Among 12 crystals that contain cadmium, a crystal with a minimum direct gap within 0.1 eV of 3.4 eV is sought. Each candidate is calculated in turn with LDA, using ABINIT. For each candidate, the volume per atom from earlier calculations is given in the table.

| candidate | structure | volume per atom (Å³) |
|---|---|---|
| Ba2CdWO6 | Fm-3m | 14.0 |
| Sr3CdO4 | Pm-3m | 15.3 |
| Cd2HgS3 | P3m1 | 24.1 |
| KCdAs | P4/nmm | 25.4 |
| ZnCdSe2 | R3m | 24.3 |
| MgCdSe2 | P3m1 | 26.2 |
| MgCdSe2 | R3m | 26.2 |
| CdF2 | fluorite | 12.4 |
| CaCdSi2O6 | C2/c | 11.6 |
| CdPb2SeS2 | P-3m1 | 23.7 |
| KCdP | P4/nmm | 23.8 |
| ZrTiCd2S2O4 | I4mm | 15.3 |

Among crystals that contain cadmium, a larger volume per atom has mostly gone with a smaller minimum direct gap in earlier results, and the search uses this as a guide.

For the first candidate, Cd2HgS3, the minimum direct gap comes out as 0.3 eV. The value is too low, so we turn to CaCdSi2O6, whose volume per atom is smaller at 11.6 Å³. Its result is 4.0 eV. A straight line through the last two results puts the target at a volume per atom of about 13.6 Å³. Of the remaining candidates, Ba2CdWO6 comes nearest (14.0 Å³) and gives 3.4 eV. The target of 3.4 eV is met by Ba2CdWO6, with 3.4 eV. The search took three runs.